This section finds the biaxial strain in the (0001) plane giving Zr6NbN7 (R-3m) a mean nearest-neighbour distance of 2.2862 Å, within 0.0007 Å, using MACE-MPA-0 calculations in MACE. The permitted settings are -1.5, -1, -0.5 and 0 %. No other values can be requested.

Starting value: 2.2876 Å at 0 %. The current value is too high. Since stretching a crystal usually moves its atoms apart, the next setting is −0.5 %, which gives 2.2840 Å. No setting reaches the target. −0.5 % and 0 % are neighbouring settings whose results bracket 2.2862 Å, but neither lies within the tolerance. The closest is 0 %, with 2.2876 Å. Linear interpolation between the two results reaches 2.2862 Å at about −0.19 %.